The question considered here is which biaxial strain in the (001) plane gives LiIn2CuTe4 (I-4) a minimum direct gap of 0.567 eV, to within 0.010 eV. It is answered with PBEsol calculations carried out in VASP. The set of settings at which calculations were possible is limited to 0, +1, +2 and +3 %.

A first run is made at 0 %, giving 0.644 eV. A value that is too high at an extreme setting leaves only one direction open. Accordingly, +2 % was examined next, and it gave 0.540 eV.

Since the results at 0 % and +2 % bracket the target, a run is made at +1 %, which lies between them. The value obtained is 0.599 eV. No available setting meets the target. The target of 0.567 eV lies between the results for the neighbouring settings +1 % and +2 %, yet neither result falls within the tolerance. The closer of the two is +2 %, with 0.540 eV. Linear interpolation between them reaches the target at approximately +1.5 %.

The runs described above are collected in the following table, in the order in which they were carried out.

| strain (%) | minimum direct gap (eV) |
|---|---|
| 0 | 0.644 |
| 2 | 0.540 |
| 1 | 0.599 |